## Share of Si replaced by Nb needed for a chosen lattice parameter a in Si3N4 (P6_3/m)

Goal: find the share of Si replaced by Nb that gives Si3N4 (P6_3/m) a lattice parameter a of 7.73 Å, to within 0.04 Å. Each run is an HSE06 calculation in the unnamed plane-wave code. Calculations exist for 0, 4.17, 8.33 and 16.67 % and for no other settings.

The first run, at 0 %, gives 7.60 Å.

After a first run at the end of the range that came out too low, only one direction is left. 8.33 % gives 7.64 Å.

The last step went the right way but not far enough. The next run, at 16.67 %, gives 7.84 Å.

We found no setting within the tolerance. The target of 7.73 Å lies between the values for 8.33 % and 16.67 %. Of these, 8.33 % is closer, at 7.64 Å. Interpolating between the two gives roughly 12.1 %.